We want the shear strain between [001] and [110] at which LiBr (rock salt) has a band gap of 4.734 eV, with a tolerance of 0.009 eV. Each run is a PBE calculation in ABINIT 10.8.3. Runs can be done at 0, +1.8, +3.6 and +5.4 %, and at no other setting.

At 0 %, the first run gives 4.907 eV. The result of the first run, made at the edge of the range of settings, was above the target. This leaves settings on one side only. Of these, +1.8 % is run next, with the result 4.856 eV.

The linear estimate from the last two runs is about +6.1 %. At +5.4 %, the nearest available setting, the result is 4.734 eV. The result meets the target of 4.734 eV within the tolerance. The search stops here.